## Screening crystals of the CdI2 type by minimum direct gap

This search looks for a crystal among 8 crystals of the CdI2 type whose minimum direct gap comes to 9.35 eV, to within 0.20 eV. Each is calculated in turn with GLLB-SC in GPAW. All structures were relaxed with PBE+D3(BJ) before these calculations.

Known mean atomic mass for each candidate:

| candidate | mean atomic mass (u) |
|---|---|
| SnS2 | 61 |
| HfS2 | 81 |
| SnSe2 | 92 |
| SnO2 | 50 |
| HfSe2 | 112 |
| HfO2 | 70 |
| MgCl2 | 32 |
| BaI2 | 130 |

The choice follows a trend seen before in crystals of the CdI2 type. A higher mean atomic mass there mostly means a smaller minimum direct gap.

Starting point SnSe2, result 1.37 eV.

Result too low. Next candidate MgCl2, mean atomic mass 32 u, lower than before. Result 9.44 eV.

The result is close enough to 9.35 eV, so this crystal is the one. Search finished.